Goal: among 11 crystals that contain hafnium, find one with a mean nearest-neighbour distance of 2.07 Å (tolerance 0.03 Å). Each candidate is calculated separately in MACE at the MACE-MPA-0 level. Listed below is the mean atomic mass of every candidate, known in advance.

```
candidate   structure  mean atomic mass (u)
HfVO4          P2_1/c                    49
SrHfAl2O6       P-3m1                    42
ZrHfPtP        P2_1/m                   124
Hf2P            P-62m                   129
ZrHf2MoN4        P3m1                    75
HfSi2N4            Cc                    42
ZrHfWN3          P3m1                    83
ZrHfGeSnO6        R3m                    56
Hf3Nb2           P3m1                   144
MgHfIn2O6       P-6m2                    53
CaHfMoO6         P312                    46
```

Guide for the choice: in earlier results for crystals that contain hafnium, mean atomic mass and mean nearest-neighbour distance mostly rise together. Beginning with ZrHfWN3 gives 2.22 Å. To bring the value down, ZrHf2MoN4 is chosen (mean atomic mass 75 u, lower). Result: 2.25 Å. Contrary to the guide, ZrHf2MoN4 gives a result further from the target. The search goes on with the mean atomic mass as a rough pointer only. To bring the value down, ZrHfGeSnO6 is chosen (mean atomic mass 56 u, lower). Result: 2.05 Å. This is the crystal that was looked for, so the search stops here.